We have 9 crystals of space group Immm. We want one with a Young's modulus of 165.2 GPa, give or take 6.0 GPa. Each candidate is calculated in turn with MACE-MPA-0 in MACE.

Previous calculations already give one property for each candidate. That property is the volume per atom. The table shows it.

\begin{tabular}{lr}
\hline
candidate & volume per atom (Å³) \\
\hline
Zr2InN3 & 12.5 \\
TaNb2C3 & 11.4 \\
Sc2InN3 & 11.9 \\
CoRu2Si6 & 14.2 \\
CoWMo2Si8 & 13.2 \\
Ti2MoN3 & 9.7 \\
Ni3Pd2 & 12.9 \\
Zr3HfO8 & 13.2 \\
CoPt2Si6 & 15.2 \\
\hline
\end{tabular}

Earlier results for crystals of space group Immm show a trend. Those with a larger volume per atom mostly have a lower Young's modulus. We use this to guide the choice.

Starting with TaNb2C3, we obtain 490.2 GPa.

The last result is too high. So the next candidate has a larger volume per atom: CoPt2Si6, at 15.2 Å³. It gives 83.6 GPa.

The linear estimate from the last two results is a volume per atom of about 14.4 Å³. Among the remaining candidates, CoRu2Si6 is nearest, with 14.2 Å³. The result is 160.4 GPa.

The target was 165.2 GPa. This crystal meets it, so the search stops here.